# The biaxial strain in the (001) plane at which TiO2 (Fd-3m) reaches a set mean nearest-neighbour distance

The task is to find the biaxial strain in the (001) plane at which the mean nearest-neighbour distance of TiO2 (Fd-3m) reaches 1.8245 Å, within 0.0005 Å. Calculations with MACE-MPA-0 in MACE 0.3.16 answer this. Calculations are available only at -2.4, -1.2, 0, +1.2 and +2.4 %.

Run 1 is at 0 % and gives 1.8229 Å. A result that is too low calls for a change of setting. The change is chosen because stretching a crystal usually moves its atoms apart. +2.4 % is taken next. It yields 1.8283 Å.

The last two runs define a straight line. It meets the target at about +0.7 %. The next run is at +1.2 %, the nearest available setting, and gives 1.8255 Å. The search ends without a match. The results for the adjacent settings 0 % and +1.2 % bracket the target of 1.8245 Å. Both miss the tolerance. The nearer result is 1.8255 Å, from +1.2 %. A straight line between them crosses the target at about +0.7 %.